# Finding the strain along [111] under uniaxial stress that gives TiAlMo6 (Pm-3) the right volume per atom

To settle which strain along [111] under uniaxial stress yields a volume per atom of 15.57 Å³ for TiAlMo6 (Pm-3), within 0.02 Å³, a series of PET-OMat-S calculations was run in UPET 0.3.1. Because runs can only be performed at -3, -1.5, 0, +1.5 and +3 %, the question comes down to choosing among these settings.

The search begins at 0 %, where the result is 15.66 Å³.

So far the result is too high. Physics offers a guide here: stretching a crystal usually gives it more volume. Following that hint, the next run uses −1.5 % and yields 15.58 Å³.

This is within the tolerance of the target value, so no further runs are needed.